Which of 9 point defects in crystals that contain nitrogen has a maximum gap near the Fermi level of 0.67 eV, within 0.10 eV? The maximum gap near the Fermi level is calculated with WC in SIESTA, one candidate at a time.

Earlier calculations give the following distance to the site's neighbours for the candidates.

```
candidate   crystal structure                                                             defect  mean distance to neighbours (Å)
Al2Ga2InN5                R3m                                                            6.67% O                            2.038
NaCNO                     R3m                                          P-doped, cell of 32 atoms                            1.606
H4NF                   P6_3mc                                         Si-doped, cell of 36 atoms                            1.576
ZrBrN                       –                                   C-doped, sheet, cell of 24 atoms                            2.169
ScAl2InN4                R-3m                                                           12.5% Si                            2.014
GaN               zinc blende                                         Sb-doped, cell of 32 atoms                            2.244
Si3N4                  P6_3/m                                                            12.5% C                            1.807
Sr2NCl                   R-3m  C-doped, +1% biaxial strain in the (0001) plane, cell of 28 atoms                            2.684
La3Si2N3O4               Immm                                                              25% F                            2.667
```

Guide for point defects in crystals that contain nitrogen, from earlier results: a larger distance to the site's neighbours mostly comes with a smaller maximum gap near the Fermi level.

1. The first candidate is C-doped ZrBrN. Its maximum gap near the Fermi level comes out at 1.48 eV.
2. Too high. Next comes Sb-doped GaN, with a larger distance to the site's neighbours of 2.244 Å, giving 1.05 eV.
3. That is too high, so a crystal with a larger distance to the site's neighbours is next: La3Si2N3O4 with 25% F, at 2.667 Å. It gives 0.68 eV.

The match to 0.67 eV identifies this crystal as the one sought. Three runs were made in all.